Search over the biaxial strain in the (0001) plane for a specified density in Pd2Si (P-62m)

This workflow searches for the biaxial strain in the (0001) plane that brings the density of Pd2Si (P-62m) to 9.883 g/cm³ (tolerance 0.007 g/cm³). Each run is an LDA calculation in the unnamed plane-wave code. Runs are possible at -3, -2, -1 and 0 % and at no other setting.

The first run, at 0 %, gives 9.836 g/cm³.

At this point the result is too low. It is known that stretching a crystal usually lowers its density, so the search moves to -2 %, obtaining 9.905 g/cm³.

Drawing a straight line through the two most recent points suggests about -1.4 %. The closest setting that can be used is -1 %, yielding 9.868 g/cm³.

No setting meets the tolerance. The target of 9.883 g/cm³ lies between the results for the neighbouring settings -2 % and -1 %, but neither is close enough. The nearer is -1 %, at 9.868 g/cm³. A straight line between the two results reaches the target at about -1.4 %.

The table below lists every run described above, in the order in which it was carried out.

| strain (%) | density (g/cm³) |
|---|---|
| 0 | 9.836 |
| -2 | 9.905 |
| -1 | 9.868 |